Finding the biaxial strain in the (110) plane that gives Ti6Ni16Ge7 (Fm-3m) the wanted mean nearest-neighbour distance

We want to find the biaxial strain in the (110) plane at which Ti6Ni16Ge7 (Fm-3m) has a mean nearest-neighbour distance of 2.379 Å, within 0.001 Å. The runs are done with PBEsol in the unnamed code. Keep in mind that calculations are available only at 0, +1.2, +2.4 and +3.6 %, so the answer has to be one of these settings.

At 0 %, the first calculation yields 2.376 Å.

So far the result is too low. Recall that stretching a crystal usually moves its atoms apart. Following that, we try +1.2 % next and obtain 2.379 Å. The target is met within the tolerance, and the search is complete.